Calculations with LDA in GPAW 26.7.0 search 11 crystals that contain indium for a band gap of 1.12 eV, within 0.08 eV. One candidate is calculated at a time. The geometries come from an earlier relaxation with r2SCAN. The mean atomic mass is already available for each candidate. It is shown in the table.

| candidate | structure | mean atomic mass (u) |
|---|---|---|
| ScAlGa3InN6 | R3 | 40.0 |
| In2TeS | R-3m | 97.3 |
| Al2InBiP2 | Cm | 73.3 |
| Sc2Al3InN6 | C2/m | 30.8 |
| In4CO4 | Cmc2_1 | 59.5 |
| AlGaIn3As3P2 | Cm | 72.8 |
| HfIn2CdO6 | P-6m2 | 61.7 |
| YScIn4N6 | Cm | 56.4 |
| ScAl2InSe6 | Cm | 68.8 |
| Ga3InAs4 | Amm2 | 78.0 |
| Cs3RbLi2In2Cl12 | R3m | 57.7 |

For crystals that contain indium, earlier results link a higher mean atomic mass with a smaller band gap in most cases. The choice of the next candidate followed this rule.

1. Al2InBiP2 is calculated first. Its band gap comes out as 0.35 eV.
2. The result is too low. The next crystal, Cs3RbLi2In2Cl12, has a lower mean atomic mass of 57.7 u. It yields 3.12 eV.
3. The last two results define a straight line. It reaches the target near a mean atomic mass of 69.0 u. ScAl2InSe6, with 68.8 u, is closest. It yields 0.80 eV.
4. The value is too low. The search moves to a lower mean atomic mass. HfIn2CdO6, with 61.7 u, gives 0.00 eV.
5. HfIn2CdO6 does not follow the rule of thumb. Its result lies further from the target. Other factors besides the mean atomic mass play a part. The search continues. Since the value was below the target, In4CO4 was tried next, with a lower mean atomic mass of 59.5 u. The result was 1.07 eV.

This crystal is the one sought. The search needed five runs in total.